**A target surface energy among films that contain vanadium**

Among 15 films that contain vanadium, which one has a surface energy of 0.927 J/m²? The tolerance is 0.090 J/m². Candidates are calculated one after another with r2SCAN in VASP 6.6.1. For each candidate, the mean nearest-neighbour distance is already available from earlier calculations. These values are collected in the following table.

| candidate | crystal structure | film | mean nearest-neighbour distance (Å) |
|---|---|---|---|
| Sr2VO4(001) | I4/mmm | 6.3 Å | 2.136 |
| NbVO5(010) | Cm | 5.6 Å | 1.741 |
| Ti2VMoN2(100) | Imm2 | 8.0 Å | 1.979 |
| MgV2O6(010) | C2/m | 6.9 Å | 1.718 |
| VWSi2Ge2(110) | P4/mmm | 4.6 Å | 2.520 |
| VWSi4(010) | Cmmm | 15.6 Å | 2.524 |
| HfVSi(100) | P4/nmm | 5.4 Å | 2.562 |
| NbVCO(11-20) | R3m | 4.6 Å | 2.002 |
| LaVO4(110) | I4_1/amd | 7.9 Å | 1.836 |
| V2SiC(11-20) | R-3m | 8.6 Å | 2.118 |
| Ti5VN6(100) | C2/m | 6.3 Å | 2.044 |
| Ti2VN3(110) | I4/mmm | 8.3 Å | 2.025 |
| TaVRu2(110) | P4/mmm | 10.3 Å | 2.569 |
| VC(001) | rock salt | 10.3 Å | 2.013 |
| V2In(110) | I4/mmm | 6.7 Å | 2.503 |

The choice of candidates follows a trend seen in earlier results for films that contain vanadium. In these, a larger mean nearest-neighbour distance usually comes with a higher surface energy. The first candidate is MgV2O6(010). Its surface energy comes out as 0.572 J/m². Too low, so we move to a larger mean nearest-neighbour distance. The candidate is LaVO4(110), at 1.836 Å. The calculation yields 0.766 J/m². From a linear estimate through the last two points, the target lies at a mean nearest-neighbour distance of about 1.934 Å. Ti2VMoN2(100), at 1.979 Å, comes closest and returns 1.997 J/m². The search does not find the wanted crystal. Its mean nearest-neighbour distance is expected between 1.836 Å and 1.979 Å, according to the results and the guiding rule. No untried candidate has a mean nearest-neighbour distance in that interval. The best result so far belongs to LaVO4(110), with 0.766 J/m². This conclusion rests on three runs in total.